### Finding the strain along [001] under uniaxial stress that gives GaInN2 (Cm) a chosen volume per atom

Suppose we need the volume per atom of GaInN2 (Cm) to be 13.995 Å³, within 0.020 Å³. We find the strain along [001] under uniaxial stress that achieves this by calculating with PET-OMat-S in UPET at one setting after another. Keep in mind that the search is limited to the settings -3, -1.5, 0, +1.5 and +3 %, because runs can only be carried out at these.

We begin at -1.5 % and obtain 13.649 Å³. The result so far is too low. Since stretching a crystal usually gives it more volume, the next setting should lie on the side that corrects this, so we ran 0 %, which gave 13.763 Å³. The last two runs define a straight line, and it meets the target at about +3.1 %. Since +3 % is the nearest setting we can use, we run there and find 14.008 Å³. This meets the target within the tolerance, and the search stops here. All together, three runs were made.